### Which share of S replaced by Se brings ZrS2 (CdI2 type) to the set lattice parameter a

For ZrS2 (CdI2 type), the share of S replaced by Se is varied until the lattice parameter a is 6.286 Å within 0.008 Å. Each run is a MACE-MPA-0+D3(BJ) calculation in MACE 0.3.16. Calculations are available at 0, 25, 50, 75 and 100 % and at no other settings.

Run one is at 50 % and gives 6.359 Å. The value is above the target. A single run says nothing about direction, so 75 % is tried as well and gives 6.405 Å. Following a straight line through the last two runs, about 10 % should hit the target. At 0 %, the nearest setting available, the result is 6.290 Å. Close enough to 6.286 Å, and the search stops here.